For NaTlO2 (R-3m), the pressure is sought at which the lattice thermal conductivity at 300 K equals 5.8 W/(m K) to within 0.1 W/(m K). The calculations use PET-OMAD-S in UPET. Only the settings 0, 1.5, 3 and 4.5 GPa are available for runs.

A first run is made at 0 GPa. It gives 4.7 W/(m K). Since the first run was made at an extreme setting and returned a value that was too low, the search can continue in one direction only. The next run used 1.5 GPa and gave 5.2 W/(m K).

A straight line through the last two runs reaches the target at about 3.3 GPa. The nearest setting available is 3 GPa, which gives 5.7 W/(m K). Since this is within the tolerance, the search is closed, having taken three runs in total.